The share of Sr replaced by Mg at which SrO (rock salt) reaches a given mean nearest-neighbour distance

The question here is what share of Sr replaced by Mg brings the mean nearest-neighbour distance of SrO (rock salt) to 2.10 Å, within 0.02 Å. Runs with PBEsol in GPAW are used to find it. The data set contains runs for 0, 25, 50, 75 and 100 %, and for no other settings.

The search starts at 75 %, where the result is 2.28 Å.

The value is above the target, and a single run does not show the direction to take. A second run at 100 % gives 2.11 Å.

This meets the target of 2.10 Å within the tolerance. The search took two runs in total.